Goal: among 12 crystals of space group P2/m, one with a maximum zone-centre phonon frequency without LO shift of 338.76 cm⁻¹, within 20.00 cm⁻¹. I run PBEsol in Quantum ESPRESSO 7.5 on the candidates one after the other. Listing the volume per atom of each candidate, taken from calculations done before:

```json
[
  {"candidate": "GeSn3O8", "volume per atom (Å³)": 11.48},
  {"candidate": "SiGe2SnO8", "volume per atom (Å³)": 9.66},
  {"candidate": "Al2CuAg", "volume per atom (Å³)": 14.73},
  {"candidate": "YScGaInN4", "volume per atom (Å³)": 12.03},
  {"candidate": "Si3GeO8", "volume per atom (Å³)": 8.24},
  {"candidate": "Y2AlInN4", "volume per atom (Å³)": 12.38},
  {"candidate": "SiGe3O8", "volume per atom (Å³)": 8.99},
  {"candidate": "Si3SnO8", "volume per atom (Å³)": 8.87},
  {"candidate": "PtSnO4", "volume per atom (Å³)": 11.44},
  {"candidate": "PtSnTe4", "volume per atom (Å³)": 27.45},
  {"candidate": "HfGe3O8", "volume per atom (Å³)": 10.13},
  {"candidate": "Y2ScInN4", "volume per atom (Å³)": 13.09}
]
```

Among crystals of space group P2/m, a larger volume per atom has mostly gone with a lower maximum zone-centre phonon frequency without LO shift in earlier results, so I let that guide the choice.

First run: SiGe3O8, with a maximum zone-centre phonon frequency without LO shift of 865.86 cm⁻¹.

The result is above the target, so I picked Al2CuAg, with a larger volume per atom of 14.73 Å³. Result: 343.86 cm⁻¹.

Good enough: this crystal meets the target, and it took two runs.